# Which of the films that contain nitrogen has the wanted ionisation energy

Which of 13 films that contain nitrogen has an ionisation energy of 6.588 eV, within 0.100 eV? The ionisation energy is calculated for one candidate at a time with PBE in VASP 6.6.1.

Previous calculations supply the following values of band gap:

| candidate | crystal structure | film | band gap (eV) |
|---|---|---|---|
| YAl3N4(100) | C2/m | 9.9 Å | 1.18 |
| AlInSbN(11-20) | R3m | 3.9 Å | 1.43 |
| BN(11-20) | wurtzite | 8.9 Å | 3.82 |
| YScN2(100) | P4/nmm | 10.1 Å | 0.58 |
| Sc5AlN6(100) | C2/m | 6.7 Å | 0.47 |
| MgSnN2(11-20) | P3m1 | 6.9 Å | 0.43 |
| Sr2NF(11-20) | R-3m | 3.8 Å | 0.47 |
| Sc3GaN4(100) | I4/mmm | 6.7 Å | 1.03 |
| In4P3N(11-20) | R3m | 6.1 Å | 0.59 |
| Ga3InN4(010) | Cm | 6.6 Å | 1.16 |
| MgHfN2(110) | I-42d | 3.4 Å | 1.22 |
| Al5InN6(10-10) | P31m | 14.4 Å | 2.44 |
| YSc2AlN4(11-20) | R3m | 8.0 Å | 1.64 |

The choice of candidate follows a pattern seen earlier for films that contain nitrogen. Where the band gap is larger, the ionisation energy is mostly higher as well.

1. The calculation for YScN2(100), the first candidate, gives 3.014 eV.
2. This is too low, so a crystal with a larger band gap is next: BN(11-20), with 3.82 eV. It gives 6.628 eV.

Its value matches the target of 6.588 eV within the tolerance, so this is the crystal the search looked for.